To determine the biaxial strain in the (11-20) plane that gives Al2SbP (R3m) a minimum direct gap of 0.68 eV (within 0.01 eV), I performed calculations with r2SCAN+D3(BJ) in GPAW. The crystal structures used here had previously been relaxed with PBEsol. Calculations are available only at the following settings: -2.4, -1.6, -0.8 and 0 %.

A first calculation at −0.8 % yields 0.81 eV. That is too high, but from one point alone I cannot tell which direction lowers it. I therefore tried 0 % and obtained 0.85 eV. Since the last change took the value further from the target, I went to the opposite side, to −1.6 %, where the result is 0.75 eV. On a linear estimate from the last two runs, the target lies at about −2.72 %. The next run was therefore at −2.4 %, which is as close as the settings allow, and it gives 0.68 eV. That is close enough to 0.68 eV, and the search is complete.